On the choice of pressure for a given density of GaInSb2 (R3m)

Calculations with PET-OMAD-S+D3(BJ), performed in UPET, are used to determine the pressure at which the density of GaInSb2 (R3m) equals 6.05 g/cm³ to within 0.02 g/cm³. Within this study, a crystal can be evaluated at 0, 1, 2 and 4 GPa only.

The search begins at 0 GPa, where the result is 5.85 g/cm³. So far the value is too low. It is known that pressure raises the density. The search therefore moves to 1 GPa, and the result is 5.96 g/cm³. A linear estimate from the two latest runs gives approximately 1.8 GPa. The nearest available setting is 2 GPa, where the result is 6.06 g/cm³. This value satisfies the tolerance, and the search therefore ends.

The runs described above are listed below in the order in which they were carried out.

\begin{tabular}{lr}
\hline
pressure (GPa) & density (g/cm³) \\
\hline
0 & 5.85 \\
1 & 5.96 \\
2 & 6.06 \\
\hline
\end{tabular}